Target: an ionisation energy of 6.035 eV, within 0.200 eV. Candidates: 12 films that contain lithium. Method: PBE in CP2K, one calculation at a time. The geometries come from an earlier relaxation with PBEsol. Below is the band gap for each candidate, taken from earlier calculations.

| candidate | crystal structure | film | band gap (eV) |
|---|---|---|---|
| LiGaO2(11-20) | R-3m | 8.7 Å | 2.64 |
| LiCrPBr(11-20) | P3m1 | 5.3 Å | 0.36 |
| NaLiCl2(110) | P4/mmm | 10.7 Å | 5.45 |
| NaLiH4N2(010) | Fdd2 | 8.4 Å | 2.36 |
| Li3P(10-10) | P6_3/mmc | 10.9 Å | 0.37 |
| Li2ZrN2(10-11) | P-3m1 | 10.0 Å | 1.30 |
| Li4BrCl3(010) | C2/m | 9.1 Å | 4.74 |
| RbNaLi2O2(100) | Pmn2_1 | 6.9 Å | 1.48 |
| Li3Bi(0001) | P6_3/mmc | 12.7 Å | 0.66 |
| LiF(110) | rock salt | 21.3 Å | 6.35 |
| Li3Mg4CuN4(101) | – | 12 Å, Cu at the surface | 1.25 |
| LiInO2(100) | I4_1/amd | 6.5 Å | 1.88 |

The choice rests on earlier results for films that contain lithium. In these, the band gap and the ionisation energy mostly rise together.

The search begins with RbNaLi2O2(100), whose ionisation energy is 2.901 eV. The last result is too low. So a crystal with a larger band gap is next: NaLiCl2(110), with 5.45 eV. It gives 6.799 eV. Draw a straight line through the last two results. The target falls at a band gap of roughly 4.67 eV. Next: Li4BrCl3(010), with 4.74 eV. It gives 6.522 eV. Too high. Next comes a crystal with a smaller band gap, LiGaO2(11-20) (2.64 eV). Result: 5.976 eV. LiGaO2(11-20) gives 5.976 eV. This meets the target of 6.035 eV. The search took four runs.